The aim was to find the number of layers at which the ionisation energy of WMoS4 (Pmma) reached 5.365 eV, within 0.030 eV. Calculations with PBE+D3(BJ) in GPAW were used to answer this. Runs were possible only at the following settings: 1, 2, 3 and 4 layers.

The search began at 3 layers, which gave 5.246 eV.

The value was below the target. Since one run gave no direction, a second run followed at 2 layers, giving 5.368 eV.

The result lay close enough to the target of 5.365 eV, so the search stopped here.